Which biaxial strain in its plane gives CdI2 (single layer) a maximum zone-centre phonon frequency without LO shift of 113 cm⁻¹, within 1 cm⁻¹? We address this with SevenNet-0 calculations in SevenNet 0.13.0. Calculations are available only at -3, -1.5, 0, +1.5 and +3 %.

The first run, at 0 %, gives 117 cm⁻¹. The result lies above the target. A second run at -3 % is needed to find the direction. It yields 127 cm⁻¹. The last two runs define a straight line. This line meets the target at about +1.2 %. We use +1.5 %, the nearest available setting, and obtain 113 cm⁻¹. It matches 113 cm⁻¹ within the tolerance. The search ends after three runs.